## Share of Zn replaced by Cd and the lattice parameter a of ZnSe (P6_222)

The question here is at which share of Zn replaced by Cd the lattice parameter a of ZnSe (P6_222) comes within 0.01 Å of 4.16 Å. I answered it with optPBE-vdW calculations in VASP 6.6.1. Only the settings 0, 33.3, 66.7, 83.3 and 100 % are open to calculation here.

A first calculation at 66.7 % gives 4.20 Å. The value is too high. With a single run the direction is not yet clear, so I tried 0 % next, which gives 4.04 Å.

With the target between the values at 0 % and 66.7 %, I chose 33.3 % for the next run. It gives 4.14 Å. No available setting meets the target. The results for the neighbouring settings 33.3 % and 66.7 % enclose 4.16 Å, yet both fall outside the tolerance. I list 33.3 % as the closest, with 4.14 Å, and linear interpolation between the two gives about 44 %.